At which pressure does the lattice parameter c of PbClF (P4/nmm) come to 7.1868 Å, give or take 0.0100 Å? We answer this with PBEsol runs in VASP 6.6.1. The available settings are limited to 0, 2, 4 and 6 GPa, and the answer must be sought among these.

First run at 4 GPa: 7.0210 Å.

2 GPa is the next setting to try, since the current value is too low and pressure usually shortens the lattice parameters. It comes out at 7.0911 Å.

From a straight line through the two latest results, the target should be near -0.7 GPa. At 0 GPa, the closest option, the result is 7.1847 Å.

Close enough to 7.1868 Å, so we're done.

Here are all the runs from above, in the order they were made:

```
pressure (GPa)   c (Å)
4               7.0210
2               7.0911
0               7.1847
```